Matching the density of Li6WSiTe8 (P-42m) to a target by changing the biaxial strain in the (001) plane

We search for the biaxial strain in the (001) plane that brings the density of Li6WSiTe8 (P-42m) to 3.57 g/cm³ ± 0.01 g/cm³. All runs use PET-MAD-S 1.6 in UPET. Calculations can be done at -1.6, -0.8, 0, +0.8 and +1.6 % only.

The search begins at 0 %, which gives 3.68 g/cm³. The last result is too high, and stretching a crystal usually lowers its density. The next setting is +1.6 %. It yields 3.57 g/cm³. This is within the tolerance, so the search ends.